## Finding a crystal with a set density of states near the Fermi level among crystals of space group R3m

The question for this entry: which of 15 crystals of space group R3m has a density of states near the Fermi level of 0.503 states/eV per atom, within 0.020 states/eV per atom? We calculate the density of states near the Fermi level with r2SCAN in VASP, one candidate at a time.

The following table collects the volume per atom of the candidates from earlier calculations.

```
candidate  volume per atom (Å³)
Ti4VC2N3                  9.563
NbSi3Ge3C                18.348
CdSnAsP                  27.179
Ti5AlRuC3                12.638
ZrHfN2                   14.907
HgSiSnO                  23.131
InB4As5                  16.723
ZrHf2AsC                 17.762
CdSiTeC                  22.508
Hf2TiNbN4                10.906
TaWMoC2                  12.048
TaWSiC                   13.549
HfTa2NbC4                11.458
MnBiO3                   12.639
GaIn3Sb4                 33.668
```

To pick candidates we lean on earlier results for crystals of space group R3m: those with a larger volume per atom mostly have a lower density of states near the Fermi level.

We begin with CdSnAsP and obtain 0.058 states/eV per atom. Below target, so we go to TaWMoC2, whose volume per atom is smaller at 12.048 Å³. Result: 0.502 states/eV per atom. This is within the tolerance, so the search ends with this crystal after two runs.